Setting the minimum direct gap of Li3Sb (Fm-3m) through the choice of pressure

At which pressure does the minimum direct gap of Li3Sb (Fm-3m) come to 2.905 eV, within 0.006 eV? This is determined with PBE in Elk 10.4.9. All crystal structures were relaxed beforehand with PBEsol. Computations were restricted to 0, 3, 6 and 9 GPa.

The first run, at 0 GPa, gives 2.466 eV. The first run, at the limit of the available settings, gave too low a value. Only the settings on one side are left, and 3 GPa is tried next: 2.908 eV. The target of 2.905 eV is thus met within tolerance, after two runs.